Setting the band gap of MgO (rock salt) through the shear strain between [001] and [110]

The aim is to find the shear strain between [001] and [110] at which MgO (rock salt) has a band gap of 8.24 eV, to within 0.01 eV. Calculations use GLLB-SC in GPAW 26.7.0. Relaxation of the structures was done earlier with r2SCAN, not with the method used here. The available settings are 0, +1.5, +3 and +4.5 %. No other settings can be run.

We start at 0 %. The result is 8.32 eV.

The first run was at an end of the available range, and the result came out too high. This leaves settings on one side only. The next choice is +1.5 %, which gives 8.24 eV.

The target is met within the tolerance, and the search is complete.